Volume per atom of MgBe3O4 (I-42m) and the biaxial strain in the (100) plane required for a given value

Which biaxial strain in the (100) plane gives MgBe3O4 (I-42m) a volume per atom of 7.93 Å³, to a tolerance of 0.01 Å³? Runs with r2SCAN in the unnamed code settle the question. The available runs are limited to the settings -1.5, -1, -0.5 and 0 %.

Starting at -1.5 %, one obtains 7.80 Å³.

The value so far is too low. Since stretching a crystal usually gives it more volume, the next setting is -1 %, which gives 7.84 Å³.

The straight line through the two most recent results meets the target at about +0.12 %. The nearest possible setting is 0 %, and it gives 7.93 Å³.

The target of 7.93 Å³ is met at 0 %, with 7.93 Å³, after three runs.